## Selection of crystals of space group I4mm by density

Calculations with SevenNet-l3i5+D3(BJ) in SevenNet are used to search 10 crystals of space group I4mm for a density of 5.88 g/cm³, within 0.10 g/cm³. One candidate is calculated at a time. Each candidate is listed below together with its known mean atomic mass.

```
candidate   mean atomic mass (u)
ZnSnO2                      54.0
Rb2KAsCl5F                  48.1
CaLaScO4                    41.1
Sn3PbO4                     78.4
LaScCdO4                    51.5
ZnSn3O4                     60.7
KNaFeF4                     27.7
MgSnO2                      43.8
KNaCoF4                     28.1
Rb2TaNbO6                   54.1
```

Within crystals of space group I4mm, earlier results show a higher density for most of those with a higher mean atomic mass. This serves as a guide in choosing among the candidates.

The first candidate is Rb2TaNbO6, whose density comes out as 5.39 g/cm³. With the result too low, a candidate with a higher mean atomic mass is selected, namely ZnSn3O4 at 60.7 u. It yields 5.82 g/cm³. This is the crystal in question, and no further candidates are examined.